Our aim is to find the biaxial strain in the (001) plane at which CeO2 (fluorite) has a volume per atom of 13.00 Å³, within 0.03 Å³. To this end we carry out a series of MS2 calculations in VASP. The only settings at which we can run the calculation are -1.5, -0.75, 0, +0.75 and +1.5 %.

The first run, at 0 %, gives 13.23 Å³. We know that stretching a crystal usually gives it more volume. With the current value too high, this points us toward −0.75 %, and the run there gives 13.09 Å³.

A straight line through the last two runs reaches the target at about −1.23 %. The nearest available setting is −1.5 %, which gives 12.95 Å³. The target of 13.00 Å³ falls between the results for −1.5 % and −0.75 %, two adjacent settings, and neither is close enough to count. We therefore report the closer one, −1.5 %, with 12.95 Å³, and note that a linear estimate puts the target at about −1.23 %.